AlCu4 (R-3m): shear strain between [0001] and [11-20] required for a given mean nearest-neighbour distance

Target: a mean nearest-neighbour distance of 2.473 Å within 0.003 Å for AlCu4 (R-3m). Variable: shear strain between [0001] and [11-20]. Calculations: WC, SIESTA. Given: calculations can be carried out at 0, +1.8, +3.6 and +5.4 % and at no intermediate or further setting.

At 0 %, the first run gives 2.528 Å. Since the first run already sat at an end of the range and came out too high, every remaining candidate lies on one side of it. Next: +3.6 %. Result: 2.491 Å. A straight line through the last two runs reaches the target at about +5.4 %. The nearest available setting is +5.4 %, which gives 2.473 Å. That meets the target of 2.473 Å within the tolerance, so no further run is needed.